The aim here is to find the pressure at which the lattice parameter c of Ga3AsN2 (R3) reaches 17.1903 Å, within 0.0200 Å. Calculations with SevenNet-l3i5 in SevenNet provide the answer. Runs are available at 0, 1.5, 3 and 4.5 GPa and at no other settings.

The search begins at 0 GPa, where the result is 17.4063 Å. So far the result is too high. Physics offers a guide here: pressure usually shortens the lattice parameters. Following that hint, the next run uses 3 GPa and yields 17.1900 Å. That falls inside the tolerance, which brings the search to a close.